For GeSe2 (I-42d), the biaxial strain in the (001) plane is sought at which the volume per atom equals 29.35 Å³ to within 0.05 Å³. The volume per atom is calculated with LAK using VASP 6.6.1. Calculations could be carried out only at the following settings: 0, +0.8, +1.6 and +2.4 %.

A first calculation was made at 0 %. It gave 29.26 Å³. It is known that stretching a crystal usually gives it more volume. As the present value is too low, the search moved to +1.6 %, which gave 29.72 Å³.

Since the results at 0 % and +1.6 % bracket the target, +0.8 % was chosen next. The result was 29.49 Å³. The target of 29.35 Å³ is bracketed by the results for 0 % and +0.8 %, which are neighbours among the available settings. Both miss the tolerance, so no setting is accepted. The result for 0 % is the closest, at 29.26 Å³. By linear interpolation the target would be reached at about +0.31 %.